Aim: find the pressure at which NiSnPF (P4/mmm) has a mean nearest-neighbour distance of 2.2037 Å, within 0.0020 Å. Method: PBE, run in VASP 6.6.1. Calculations are limited to 0, 4, 8 and 12 GPa.

Starting at 4 GPa, the value comes out at 2.2309 Å. 8 GPa is tried next because the value so far is too high and pressure usually brings the atoms closer together. The result is 2.2169 Å. The last two runs, joined by a straight line, point to about 11.8 GPa. The run is made at 12 GPa, the nearest setting, and gives 2.2033 Å. This is close enough, and the search ends.

Summary of every run, earliest first.

\begin{tabular}{lr}
\hline
pressure (GPa) & mean nearest-neighbour distance (Å) \\
\hline
4 & 2.2309 \\
8 & 2.2169 \\
12 & 2.2033 \\
\hline
\end{tabular}